### Biaxial strain in the (001) plane and the maximum zone-centre phonon frequency without LO shift of GdBi2ClO4 (P4/mmm)

Calculations with PBEsol in the unnamed code are used to find the biaxial strain in the (001) plane at which GdBi2ClO4 (P4/mmm) attains a maximum zone-centre phonon frequency without LO shift of 540 cm⁻¹, to within 2 cm⁻¹. Runs can be carried out at -3, -2, -1 and 0 %, and at no other setting.

At -3 %, the initial run gives 554 cm⁻¹. The value from the first run, made at the end of the available range, is too high. The search accordingly moves to the settings that remain on one side, beginning with -1 %, which gives 534 cm⁻¹.

The last two runs, joined by a straight line, point to roughly -1.6 %. At -2 %, the closest setting that can be used, the result is 544 cm⁻¹. No setting in the available range achieves the target of 540 cm⁻¹ within the tolerance. The results for -2 % and -1 %, which are neighbours, lie on either side of it. The nearer of the two is -2 %, at 544 cm⁻¹, and a straight line through both results crosses the target at approximately -1.6 %.